The aim was to find the share of As replaced by Sb that brings the density of PbAs2O6 (P-31m) to 6.862 g/cm³, within 0.020 g/cm³. I calculated it with PBEsol in GPAW 26.7.0. Only the settings 0, 25, 50, 75 and 100 % are open to calculation here.

A first calculation at 25 % gives 6.636 g/cm³.
This is below the target. To learn which way to go, I made a second run at 75 % and obtained 6.829 g/cm³.
The change went the right way but fell short. Going further, to 100 %, gives 6.916 g/cm³.
Neither 75 % nor 100 % gives a result within the tolerance, although 6.862 g/cm³ lies between the two, and no setting lies between them. I report 75 % as the closest, at 6.829 g/cm³. A straight line through both results meets 6.862 g/cm³ at about 84 %.

For reference, I give every run in the table below, in the order of calculation.

```
share replaced (%)  density (g/cm³)
25                            6.636
75                            6.829
100                           6.916
```